Data for crystals of space group Imm2: locating a given effective hole mass

An effective hole mass of 0.11 mₑ, to within 0.01 mₑ, is sought among 9 crystals of space group Imm2. Each candidate in turn is calculated with rev-vdW-DF2 in CP2K.

The table below gives the band gap of each candidate, taken from earlier calculations.

\begin{tabular}{lr}
\hline
candidate & band gap (eV) \\
\hline
B3Sb2As & 0.79 \\
Al3In2Sb5 & 0.34 \\
Al3SbAsP & 1.17 \\
Cd3TeSeS & 0.31 \\
Si2Sn & 0.33 \\
B3AsP2 & 1.23 \\
Zn3TeSeS & 0.84 \\
Al2GaAs2P & 1.45 \\
WSeS & 0.94 \\
\hline
\end{tabular}

Among crystals of space group Imm2, a larger band gap has mostly gone with a larger effective hole mass in earlier results, and the choice of candidates is guided by this.

For Al2GaAs2P, the first candidate, the effective hole mass comes out at 0.24 mₑ. The result is above the target, which points to a crystal with a smaller band gap. Al3SbAsP, whose band gap is 1.17 eV, gives 0.24 mₑ. This is too high, so the next candidate has a smaller band gap: WSeS, with 0.94 eV. It gives 0.79 mₑ. With WSeS the result moves the wrong way, so the band gap is only a rough guide. The search continues from here. Since the result exceeds the target, Cd3TeSeS is chosen next for its smaller band gap of 0.31 eV. Its value is 0.12 mₑ. The crystal sought has therefore been found, after four runs.